# Finding a crystal with a given minimum direct gap among crystals of space group I4/mmm

Which of 13 crystals of space group I4/mmm has a minimum direct gap of 0.622 eV, within 0.100 eV? To answer this, the minimum direct gap of one candidate after another is calculated with r2SCAN in the unnamed plane-wave code.

Previous calculations supply the formation energy of all candidates, as shown in the table below.

| candidate | formation energy (eV/atom) |
|---|---|
| HfGe3O8 | -1.6348 |
| BaSrCa2Ti4O12 | -3.4045 |
| Mg8SiGe2Sn | -0.2802 |
| ZnIn2F4 | -2.0725 |
| YSc2AlN4 | -1.7608 |
| Ca4Bi2O | -1.7320 |
| HgPb2Cl6 | -1.0060 |
| CaO2 | -2.0814 |
| MgZn4O5 | -1.8194 |
| Ba3Ga2O6 | -2.5410 |
| Li3SbO4 | -1.9651 |
| Ba3Zr2O7 | -3.4759 |
| CaCu2S2 | -1.0062 |

Previous work on crystals of space group I4/mmm indicates that a higher formation energy usually accompanies a smaller minimum direct gap. This relation helps decide which candidate to try next.

The first candidate is HfGe3O8, and its minimum direct gap comes out as 0.217 eV. Since the last result is too low, Li3SbO4 is chosen next for its lower formation energy of -1.9651 eV/atom. The calculation gives 3.121 eV. Joining the last two results with a straight line points to a formation energy of about -1.6809 eV/atom. Among those still untried, Ca4Bi2O (-1.7320 eV/atom) is nearest, and its result is 1.478 eV. The closest that any computed crystal came was 0.217 eV, for HfGe3O8. The earlier results and the search rule suggest that a crystal meeting the target of 0.622 eV would have a formation energy between -1.7320 eV/atom and -1.6348 eV/atom. As no untried candidate lies between these two values, the search ends at this point with no crystal found.